Band gap of ZnS (P6_3mc) as a function of biaxial strain in the (0001) plane

The runs below seek the biaxial strain in the (0001) plane at which ZnS (P6_3mc) has a band gap of 2.156 eV, within 0.005 eV. All of them were carried out with LDA in VASP 6.6.1. Runs can be carried out at 0, +0.5, +1 and +1.5 % and at no other settings.

At +1 %, the starting point, the calculation yields 2.105 eV. The value is below the target. Since one run alone does not tell in which direction to go, a second one follows at +1.5 %, giving 2.048 eV. From a straight line through the previous two points, the target should lie at about +0.55 %. The run at +0.5 %, the closest setting available, returns 2.157 eV. This is within the tolerance of the target, so the search ended here after three runs.

The table below lists every run described above in the order in which it was carried out.

| strain (%) | band gap (eV) |
|---|---|
| 1 | 2.105 |
| 1.5 | 2.048 |
| 0.5 | 2.157 |